Candidates: 14 crystals that contain hafnium. Target density: 5.896 g/cm³, within 0.300 g/cm³. Method: MACE-MPA-0 in MACE, one candidate at a time. For every candidate, the mean atomic mass is already known:

```
candidate,mean atomic mass (u)
Hf2Cd (I4/mmm),156.46
Ba3Zr2HfO9 (Cmmm),61.13
HfSi2GeO8 (P3),36.27
Ba3SrHf2O8 (Amm2),70.33
HfSi2Ge4SnO16 (Cm),37.49
ZrHfGeO6 (P3m1),48.70
HfTaC2 (P-6m2),95.87
Mg2HfSnO6 (I4/m),44.18
Hf2TiWN4 (P2/m),80.59
HfSiCN (P4/mmm),58.15
Zr2HfNbO8 (P-4m2),48.49
HfTaNb2C4 (P-6m2),74.16
ZrHf5N6 (C2/m),88.98
Hf2TiGeO8 (P2),50.46
```

Earlier results for crystals that contain hafnium show a trend. Those with a higher mean atomic mass mostly have a higher density. This guides the choice. The search starts with Hf2TiGeO8. The result is 6.589 g/cm³. The value lies above the target. A candidate with a lower mean atomic mass is needed. Mg2HfSnO6, at 44.18 u, gives 5.953 g/cm³. This is the crystal sought. The search ends after two runs.